Calculations with PET-MAD-S 1.6 in UPET 0.3.1 are used to determine the pressure at which GaP (zinc blende) reaches a mean nearest-neighbour distance of 2.3496 Å, allowing a deviation of 0.0010 Å. Calculations are available only at 0, 0.5, 1 and 2 GPa, so the answer can be given only in terms of these settings.

The search begins at 2 GPa, where the calculation yields 2.3404 Å. It is established that pressure usually brings the atoms closer together. As the value found up to this point is too low, the search continued at 1 GPa, where the calculation gave 2.3496 Å. The result is thus within the tolerance, which concludes the search after two runs.